Using PET-OMAD-S in UPET, we look for the share of Cl replaced by Br that brings the lattice parameter a of CsCl (CsCl type) to 4.13 Å, with a tolerance of 0.01 Å. The available settings are limited to 0, 33.3, 66.7 and 100 %.

The first calculation is done at 66.7 %. It comes out at 4.18 Å.

That is too high, and a single run doesn't tell us which way to go, so a second run is made at 33.3 %. It gives 4.13 Å. The result falls within the tolerance, so the search is finished after two runs.